Mg3P2 (Pn-3m): share of P replaced by As needed for a given lattice parameter a

Target: a lattice parameter a of 6.0315 Å (within 0.0090 Å) for Mg3P2 (Pn-3m). The share of P replaced by As is varied and each setting is calculated with PBEsol in SIESTA 5.4.2. The answer is limited to the computed settings, which are 0, 25, 50, 75 and 100 %.

The first run, at 100 %, gives 6.2006 Å.

A value above the target at the end of the range leaves only one direction open. The run with 75 % comes next and gives 6.1560 Å.

A linear estimate through the last two points gives about 5 %, so the next run is at 0 %. It yields 6.0276 Å.

With this run the target of 6.0315 Å is reached within the tolerance, after three runs in all.